Which of these 9 crystals that contain magnesium has a band gap of 1.21 eV, within 0.10 eV? The band gap is calculated for one candidate at a time with rVV10 in VASP.

Here is the volume per atom of each candidate, from earlier calculations.

```
candidate          volume per atom (Å³)
MgH6C2 (P2_1/c)                     8.4
LuMg6Sc (P-6m2)                    23.3
MgTiO3 (I4/mcm)                    10.8
MgAg (CsCl type)                   18.6
MgH2O2 (P-3m1)                      8.1
Mg3BN3 (P4/mmm)                    10.9
MgSnS2 (P4/mmm)                    22.2
MgS (zinc blende)                  22.9
MgPd (CsCl type)                   16.4
```

Earlier results for crystals that contain magnesium show that those with a larger volume per atom mostly have a smaller band gap. We use this to choose the next candidate.

The first candidate is MgTiO3. Its band gap comes out at 2.04 eV.

That is too high, so next is a crystal with a larger volume per atom. This is MgPd, at 16.4 Å³, and it gives 0.00 eV.

The last result sits below the target. Next comes Mg3BN3, with its smaller volume per atom of 10.9 Å³, and it gives 0.23 eV.

The window for the volume per atom is 10.8 Å³ to 10.9 Å³, based on the results so far and the rule guiding the search. Checked against the untried candidates, it comes up empty. The nearest value we found was 2.04 eV, for MgTiO3. The search ends without a match.